Using VASP with PBEsol, we calculate the mean nearest-neighbour distance of 9 crystals that contain calcium one at a time, until one reaches 2.36 Å within 0.03 Å. The table below lists the mean atomic mass of each candidate, which is already known.

```
candidate	mean atomic mass (u)
CaZrCu2S4 (Pc)	48
Ca3BiP (Pm-3m)	72
Ba2CaTeO6 (Fm-3m)	54
CaMg2ZnCd2O6 (Cm)	40
SrCaCu4Si4 (Cmmm)	49
CaCu2O2 (I4_1/amd)	40
Na2CaSe2 (Ibam)	49
CaNiGeH (P4/nmm)	43
CaAg2S2 (P-3m1)	64
```

To choose among the candidates, we use a trend seen in earlier results for crystals that contain calcium: those with a higher mean atomic mass mostly show a larger mean nearest-neighbour distance.

1. Our starting candidate is Na2CaSe2. Its mean nearest-neighbour distance turns out to be 2.82 Å.
2. That lies above the target, so we look for a lower mean atomic mass. The choice is CaMg2ZnCd2O6, whose mean atomic mass is 40 u, and the result is 2.03 Å.
3. From a linear estimate based on the last two runs, the target should lie at a mean atomic mass near 44 u. The closest candidate left is CaNiGeH, with 43 u. Its result is 2.30 Å.
4. That lies below the target, so we look for a higher mean atomic mass. The choice is CaZrCu2S4, whose mean atomic mass is 48 u, and the result is 2.35 Å.

Since this falls within the tolerance, this crystal is the answer, found after four runs.